### Screening crystals of space group R3m that contain tin by density of states near the Fermi level

Here we go through 10 crystals of space group R3m that contain tin, calculating the density of states near the Fermi level of one at a time with r2SCAN in the unnamed plane-wave code, until one reaches 0.093 states/eV per atom within 0.010 states/eV per atom. All calculations start from structures relaxed with PBEsol.

The mean atomic mass is already known for every candidate and is listed below.

```
candidate   mean atomic mass (u)
MgAu2Sn2Pb                143.81
Ni3Cu3Sn2                  75.52
CdSnSb2                   118.66
SiGeSn2                    84.53
Si3GeSn4                   78.97
Si3GeSn2C4                 44.23
Si4GeSn5                   77.85
SiSn                       73.40
SiGe2Sn                    73.01
Si3GeSnC3                  38.95
```

Earlier work on crystals of space group R3m that contain tin shows that their densities of states near the Fermi level mostly grow with their mean atomic masses, so the mean atomic mass of a candidate is a fair guide to its density of states near the Fermi level.

1. For Si3GeSn4, the first candidate, the density of states near the Fermi level is 0.154 states/eV per atom.
2. Since the value is too high, we move to SiGe2Sn, which has a lower mean atomic mass (73.01 u). The result is 0.027 states/eV per atom.
3. We need a higher value, so we choose Si4GeSn5 with its higher mean atomic mass of 77.85 u. It gives 0.151 states/eV per atom.
4. This is too high, so we go to a crystal with a lower mean atomic mass: SiSn, whose mean atomic mass is 73.40 u. It gives 0.089 states/eV per atom.

This crystal meets the target of 0.093 states/eV per atom, so the search stops after four runs.